**Adjustment of strain along [100] under uniaxial stress to set the volume per atom of Sr2ZrHfN4 (C2/m)**

At what strain along [100] under uniaxial stress does the volume per atom of Sr2ZrHfN4 (C2/m) equal 14.48 Å³ to within 0.02 Å³? This is determined by vdW-DF-C09 calculations in SIESTA. Calculations are available only at the following settings: 0, +1.5, +3 and +4.5 %.

Starting at +4.5 %, the result is 14.62 Å³. The current result is too high, and stretching a crystal usually gives it more volume. The search therefore moves to +1.5 %. Result: 14.34 Å³. From the last two runs a linear estimate gives about +3.0 %, so the next run is at +3 %, the nearest setting to it. It returns 14.48 Å³. The result lies within the tolerance, so the search ends here.